Minimum direct gap of AlGaO3 (R3c) as a function of strain along [1-100] under uniaxial stress

The runs below seek the strain along [1-100] under uniaxial stress at which AlGaO3 (R3c) has a minimum direct gap of 3.970 eV, within 0.004 eV. All of them were carried out with PBEsol in SIESTA 5.4.2. Because runs are possible only at -1, -0.5, 0, +0.5 and +1 %, any setting outside this list lies beyond what the data set can address.

At 0 %, the starting point, the calculation yields 3.960 eV.

Being too low, this first value calls for a second run to find the direction. At −0.5 % the result is 3.972 eV.

That result lies close enough to the target of 3.970 eV, and no further runs were needed.

An interpolation between the runs places the setting for exactly 3.970 eV at about −0.417 %.